The aim is to find the strain along [0001] under uniaxial stress at which the phonon-limited electron mobility at 300 K across the stress of BN (wurtzite) reaches 1770 cm²/(V s), within 40 cm²/(V s). This is determined from PBEsol calculations in Quantum ESPRESSO 7.5. Mobilities combine HSE06 bands (VASP) with GGA electron–phonon couplings (Quantum ESPRESSO). Results can be obtained for 0, +1.2, +2.4 and +3.6 %, and for no setting in between or beyond.

The initial run is at 0 %. It gives 2262 cm²/(V s).

The first run used the setting at one end of the range. Its value was too high. Only settings on one side are left, so +2.4 % is next. It gives 1792 cm²/(V s).

The result lies close enough to the target of 1770 cm²/(V s), so no further run is needed.